# The band gap of crystals that contain tin compared with a target value

We look for a crystal with a band gap of 5.096 eV, allowing 0.200 eV, among 12 crystals that contain tin. One candidate at a time is calculated with r2SCAN0 in VASP. All structures were first relaxed with PBEsol. Only then were the listed properties calculated, with a different method. For all candidates the mean atomic mass is known beforehand. The table below gives it.

| candidate | structure | mean atomic mass (u) |
|---|---|---|
| Si2SnC3 | P3m1 | 35.15 |
| SnSiO4 | F-43m | 35.13 |
| Mg2SiSnO6 | R3 | 29.14 |
| Na2ZnSnO4 | P1 | 36.76 |
| NaLaSn2O6 | P4/mmm | 49.53 |
| BaSnO3 | cubic perovskite | 60.81 |
| SrZr2SnO6 | P4/mmm | 48.48 |
| Mg2HfSnO6 | R3 | 44.18 |
| Ba2SnPbO6 | Fm-3m | 69.66 |
| MgCdGeSnO6 | R3 | 42.40 |
| HfTiSn2O8 | C2/m | 49.31 |
| Cs2SnI6 | Fm-3m | 127.33 |

Within crystals that contain tin, the band gap has mostly been smaller where the mean atomic mass is higher, according to earlier results. This rule, limited to crystals that contain tin, steers the choice of candidates.

We begin with SnSiO4. Its band gap comes out as 6.073 eV.

Since the result lies above the target, we turn to a crystal with a higher mean atomic mass. This is NaLaSn2O6, at 49.53 u, and it gives 4.449 eV.

Joining the last two results by a straight line, the target falls at a mean atomic mass of roughly 43.79 u. Among those left, Mg2HfSnO6 with 44.18 u is nearest, and its result is 6.302 eV.

That is too high, so the next candidate has a higher mean atomic mass: HfTiSn2O8, with 49.31 u. It gives 4.898 eV.

With this result the search is complete, and this is the crystal that was looked for.